## Picking one crystal from crystals that contain germanium by its band gap

The question is which of 9 crystals that contain germanium reaches a band gap of 0.716 eV, within 0.030 eV. Candidates are calculated one after another using TASK in GPAW. These calculations use structures previously relaxed with rev-vdW-DF2. Candidates with their known mean atomic mass:

```
candidate   structure  mean atomic mass (u)
GeSnO2         Cmc2_1                 55.83
Sc2Ge2Te5       P-3m1                 97.02
ScGe2SbS5        P3m1                 52.48
Ge4Se3S            Pm                 69.94
GeSnTeSe       Pmn2_1                 99.48
Ge2SeS           Amm2                 64.07
Ge2SeS         P2_1/c                 64.07
GeBi2Sb2S7       P3m1                 79.88
GePSe3           C2/m                 68.10
```

In crystals that contain germanium, mean atomic mass is a useful guide, since earlier results mostly pair a higher mean atomic mass with a smaller band gap.

A first calculation for GeSnO2 gives 2.474 eV. That is too high, so the next candidate should have a higher mean atomic mass: GeSnTeSe, with 99.48 u, which gives 0.697 eV. The search ends here, with this crystal as the answer.